Which of the crystals that contain hafnium has the wanted formation energy

Goal: among 11 crystals that contain hafnium, one with a formation energy of −2.835 eV/atom, within 0.100 eV/atom. The formation energy is calculated per candidate with optB88-vdW in SIESTA 5.4.2. Below, the candidates are listed with their known mean atomic mass.

```
candidate    structure  mean atomic mass (u)
Hf2GaC        P6_3/mmc                   110
HfSnO4            C2/m                    60
HfSiC2            P3m1                    58
Zr3HfAlN3        P-6m2                    65
HfTiO4            P2/c                    48
Ba2HfTiO6        Fm-3m                    60
ZrHfGe2O8          I-4                    45
Hf2TeS3           P3m1                    97
HfV2       cubic Laves                    93
Hf2TiNbO8         Cmm2                    52
HfN          rock salt                    96
```

The search is guided by earlier results for crystals that contain hafnium: where the mean atomic mass is higher, the formation energy is mostly higher too. First we calculate Hf2GaC: the formation energy is −0.844 eV/atom. We need a lower value and therefore a lower mean atomic mass. The next candidate, Zr3HfAlN3 (65 u), yields −1.760 eV/atom. The result exceeds the target. We pick a crystal with a lower mean atomic mass, ZrHfGe2O8 at 45 u, and obtain −2.805 eV/atom. This crystal is the one that was looked for, and the search ends.